The share of P replaced by As that gives AlGa2P3 (Cc) a chosen effective hole mass

The aim is to find the share of P replaced by As at which the effective hole mass of AlGa2P3 (Cc) reaches 0.286 mₑ, within 0.006 mₑ. Calculations with MS2 in GPAW answer this. The crystal structures were relaxed beforehand with r2SCAN. Runs were possible only at the settings 16.7, 50, 83.3 and 100 %.

The first run, at 100 %, gives 0.212 mₑ.

Since the first setting lies at one end of the range, a result that is too low leaves only one side open. The search moves to 83.3 %. This run gives 0.239 mₑ.

A linear estimate from the last two points puts the target near 54 %. We run at 50 %, the closest setting available. The result is 0.290 mₑ.

This is close enough to the target value of 0.286 mₑ. The search therefore ends.